I looked for the biaxial strain in the (100) plane that brings the in-plane stress of MgGeP2 (I-42d) to 1.89 GPa, within 0.20 GPa, using LDA in CP2K and trying one setting after another. Runs are possible only at -2, -1, +1 and +2 %, so that is the set of settings to choose from.

I started at −2 % and got −2.20 GPa.

Since the value was too low and more stretching needs more tensile stress, the sensible next step was −1 %. It gave −1.08 GPa.

A linear estimate from the last two runs gives roughly +1.7 %, and since +2 % is the nearest available setting, I ran that and obtained 1.94 GPa.

Since this lies within the tolerance, the search was complete after three runs.

Here are all the runs I just described, in the order I made them:

| strain (%) | in-plane stress (GPa) |
|---|---|
| −2 | −2.20 |
| −1 | −1.08 |
| 2 | 1.94 |